### Which thickness of a film with (010) faces gives Al2BAs3 (Imm2) the wanted mean nearest-neighbour distance

I search for the thickness of a film with (010) faces at which the mean nearest-neighbour distance of Al2BAs3 (Imm2) comes to 2.229 Å, accepting a deviation of 0.001 Å. Each run is an r2SCAN calculation in VASP. Runs are only possible at 5.7, 11.4, 17.1 and 22.8 Å.

The first run, at 17.1 Å, gives 2.227 Å. The result falls short of the target. I do not yet know the direction, so I try 22.8 Å next, giving 2.225 Å. The last step went the wrong way, so I try 11.4 Å on the other side. It gives 2.229 Å. That is close enough to the target of 2.229 Å, and I stop.